Finding the biaxial strain in the (0001) plane that gives Ge3Sn (P-6m2) a target strain normal to the plane

Here we search for the biaxial strain in the (0001) plane that brings the strain normal to the plane of Ge3Sn (P-6m2) to -0.851 % within 0.080 %, using PBEsol in GPAW. We can only run the calculation at the following settings: -2, -1, +1 and +2 %.

The starting run at -2 % comes out at 0.826 %. The value so far is too high. Since a crystal that is stretched in a plane usually gets thinner across it, the next run uses +1 %, which gives -0.488 %. A straight line through the last two runs reaches the target at about +1.8 %. The nearest setting available is +2 %, and it gives -0.831 %. This is close enough to -0.851 %, so the search is complete after three runs.